Here, 9 crystals of space group C2 are candidates, and the task is to find one whose Debye temperature is 263.21 K, within 20.00 K. Debye temperature is calculated for each in turn with PET-OMat-S+D3(BJ) in UPET. Each candidate's mean atomic mass is known beforehand and shown in the table below.

```
candidate       mean atomic mass (u)
In5As3N2                        82.7
Mg3Zn2CdHg2Te8                 108.6
TaNbN2                          75.5
Cu4SiCS6                        40.6
Mg2Ge2Sb3As                     79.3
AlGa3Ru2                        73.0
Mg6TeS5                         36.1
Si3Ge3N8                        29.6
TiWO5                           44.5
```

The choice is guided by earlier results for crystals of space group C2: those with a higher mean atomic mass mostly have a lower Debye temperature.

The first candidate is TaNbN2, with a Debye temperature of 663.30 K. Too high. Next comes Mg3Zn2CdHg2Te8, whose mean atomic mass is higher at 108.6 u, and it gives 167.34 K. Too low. Next comes In5As3N2, whose mean atomic mass is lower at 82.7 u, and it gives 268.71 K. With the target of 263.21 K met within the tolerance, this crystal is the one that was looked for.